Minimum direct gap of GaAs (zinc blende) as a function of biaxial strain in the (001) plane, and where it meets the target

At what biaxial strain in the (001) plane does the minimum direct gap of GaAs (zinc blende) come to 0.56 eV, within 0.01 eV? The runs below, done with PBE+D4 in VASP 6.6.1, answer this. Keep in mind that we can run it at -4.5, -3, -1.5 and 0 %, and at no other setting.

At 0 %, the first calculation gave 0.47 eV. The first run was at one end of the available settings, and its result came out too low. That leaves only the settings on one side, so the next run used -3 %, which gives 0.58 eV. Since the target falls between the results at -3 % and 0 %, I tried -1.5 %, which lies between them. The result was 0.53 eV. The search ends without a setting that meets the tolerance. The target of 0.56 eV falls between the results for -3 % and -1.5 %, which are neighbours among the available settings, yet neither is close enough. The nearer one is -3 %, with 0.58 eV, and a straight line between the two results reaches the target at about -2.4 %.